WMoTe4 (P-6m2): finding the share of Te replaced by S that gives the wanted lattice parameter c

We calculate the lattice parameter c of WMoTe4 (P-6m2) with rVV10 in the unnamed plane-wave code at several values of the share of Te replaced by S, and stop when it reaches 13.106 Å within 0.060 Å. We restrict the search to 0, 25, 50, 75 and 100 %, since the setup allows runs at these settings only.

We start at 0 % and get 14.242 Å. At the outermost setting the first run gives a value that is too high. The remaining candidates all lie on one side, and the next run, with 50 %, gives 13.229 Å. The change goes the right way but does not reach the target yet. A run further on, at 75 %, gives 12.920 Å. Between 50 % and 75 %, which sit next to each other among the available settings, the result crosses 13.106 Å without either run landing within the tolerance. The search reports 50 % as the closest, at 13.229 Å. Linear interpolation gives about 60 %.